Which strain along [010] under uniaxial stress gives ZrHfTi2O8 (C222) a transverse strain of 0.85 % within 0.09 %? Calculations with r2SCAN in VASP answer this. Only -3, -1.5, +1.5 and +3 % can be used as settings for the runs.

Starting from +3 % gives -0.93 %.
The current value is too low. It is known that a crystal that is stretched in one direction usually shrinks across it. Accordingly, -1.5 % comes next and yields 0.46 %.
By a linear estimate, the target lies at about -2.8 %. The next run uses -3 %, the nearest available, and gives 0.91 %.
With 0.91 % at -3 %, the target of 0.85 % is reached in three runs.

For reference, the full sequence of runs is tabulated below.

```
strain (%)  transverse strain (%)
3                           -0.93
-1.5                         0.46
-3                           0.91
```